For CdRh2Sn (Heusler), the volume per atom should come to 15.807 Å³, within 0.050 Å³, and the task is to find the pressure that does this. Calculations are made with PET-MAD-S 1.6 in UPET 0.3.1. The setup allows runs at 0, 2.5, 5 and 7.5 GPa, with no settings in between or beyond these.

The first run, at 0 GPa, gives 16.461 Å³.

The value so far is too high. Since pressure lowers the volume per atom, the next run moves to 5 GPa, which gives 15.937 Å³.

That moved toward the target without reaching it. Going further, to 7.5 GPa, gives 15.706 Å³.

The search ends without a match. The target of 15.807 Å³ lies between the results of 5 GPa and 7.5 GPa, which are neighbours among the available settings, yet both fall outside the tolerance. 7.5 GPa comes closest, at 15.706 Å³. Interpolating linearly between the two gives about 6.4 GPa for the target.